# Search over biaxial strain in the (001) plane for a chosen density of WO3 (ReO3 type)

I want the biaxial strain in the (001) plane that brings the density of WO3 (ReO3 type) to 6.848 g/cm³, within 0.010 g/cm³, and I find it through r2SCAN calculations in VASP. Only the following settings can be used for a run: -1, -0.5, 0, +0.5 and +1 %.

The first run, at −1 %, gives 7.103 g/cm³.

So far the result has been too high. Stretching a crystal usually lowers its density, which is why I chose −0.5 % for the next run. The result was 7.038 g/cm³.

Drawing a straight line through the last two points, I expect the target at about +0.96 %. The run at +1 %, the nearest setting, gives 6.846 g/cm³.

That is within the tolerance, so the search stops here.